This search asks which strain along a shortest lattice vector under uniaxial stress gives Ga4Te2SeS (single layer) a mean nearest-neighbour distance of 2.4526 Å, within 0.0004 Å. The calculations are done with PBEsol in VASP. Runs can be done at -2, -1, 0, +1 and +2 %, but not at any setting in between or beyond.

A first calculation at +2 % yields 2.4606 Å. The value we have is too high, and we know that stretching a crystal usually moves its atoms apart. That points us to +1 %. This run gives 2.4585 Å.

A linear estimate from the last two runs points to about -1.8 %. We use -2 %, the nearest setting we can run, and obtain 2.4525 Å. That is close enough to the target of 2.4526 Å, so the search ends after three runs.